## ReW6 (C2/m): steering its distance to the site's neighbours with the share of W replaced by V

Calculations with PBEsol in the unnamed code are used to find the share of W replaced by V at which the distance to the site's neighbours of ReW6 (C2/m) comes to 2.720 Å, within 0.002 Å. The available runs cover 0, 4.17, 8.33 and 16.67 % and nothing in between.

We start at 8.33 % and obtain 2.691 Å.

The value is below the target. One point gives no direction, so we try 4.17 % next and get 2.692 Å.

That step went the right way but not far enough, so the next run goes further, to 0 %. It gives 2.719 Å.

The value meets the target of 2.720 Å within the tolerance. The search is complete after three runs.